In this section, the strain along [100] under uniaxial stress was sought at which the mean nearest-neighbour distance of Zr2NbWC4 (C2/m) reached 2.2304 Å to within 0.0006 Å. The runs were made with PBEsol in VASP 6.6.1. Only the settings -2.4, -1.2, 0, +1.2 and +2.4 % were open to calculation.

The value obtained in the first run, at 0 %, was 2.2278 Å.

Because stretching a crystal usually moves its atoms apart, and the value up to this point was too low, +1.2 % was taken as the next setting. It yielded 2.2304 Å. It fell within the tolerance, so the search stopped at this point.